We are looking for a crystal with a band gap of 0.17 eV, give or take 0.02 eV, among 9 crystals of space group Cm that contain germanium. Each candidate is calculated in turn with PBEsol, using the unnamed code. Known values of mean atomic mass for all candidates:

| candidate | mean atomic mass (u) |
|---|---|
| Ge2Sb2Te5 | 114.09 |
| Ge | 72.63 |
| Si3Ge | 39.22 |
| SiGe3 | 61.49 |
| Si9Ge7 | 47.57 |
| Si3Ge13 | 64.28 |
| Si13Ge3 | 36.44 |
| GeSb4Te4 | 118.90 |
| Si5Ge11 | 58.71 |

Earlier results for crystals of space group Cm that contain germanium show that those with a higher mean atomic mass mostly have a smaller band gap, which guides the choice here.

1. First up is Si3Ge, which gives 0.48 eV.
2. Above target, hence a candidate with a higher mean atomic mass: Ge, with 72.63 u, giving 0.00 eV.
3. By a linear estimate the target sits at a mean atomic mass of about 60.80 u, so the next candidate is SiGe3, with 61.49 u, the nearest of those left. Result: 0.16 eV.

This is within tolerance, so the answer is SiGe3, with 0.16 eV against a target of 0.17 eV. In all, three runs were needed.